**Search over biaxial strain in the (0001) plane for a target mean nearest-neighbour distance of Ti2AlCuO6 (R3)**

For Ti2AlCuO6 (R3), the biaxial strain in the (0001) plane is sought at which the mean nearest-neighbour distance equals 1.8745 Å to within 0.0010 Å. The runs were made in LAMMPS with rigid-ion Morse. Only the settings -2.25, -1.5, -0.75 and 0 % are available for the runs.

A first run was made at -2.25 %, giving 1.8676 Å. The result so far is too low. Given that stretching a crystal usually moves its atoms apart, the appropriate next setting is -1.5 %, and the value obtained with it is 1.8741 Å. This agrees with the target of 1.8745 Å within the tolerance. The search is therefore completed, after two runs.